Calculations with PBE in VASP are used to determine the thickness of a film with (110) faces at which GaP (zinc blende) has an electron affinity of 4.93 eV, to within 0.04 eV. It should be kept in mind that the calculations were restricted to 5.8, 9.7, 13.6 and 17.5 Å.

Starting at 17.5 Å, the result is 4.16 eV.

A value that is too low at the very end of the range leaves only one direction open. The search accordingly moves to 9.7 Å, where the result is 4.28 eV.

The value approached the target but did not reach it. Moving on to 5.8 Å, the result is 4.90 eV.

That result is close enough to the target, so no further runs are needed. In total the search took three runs.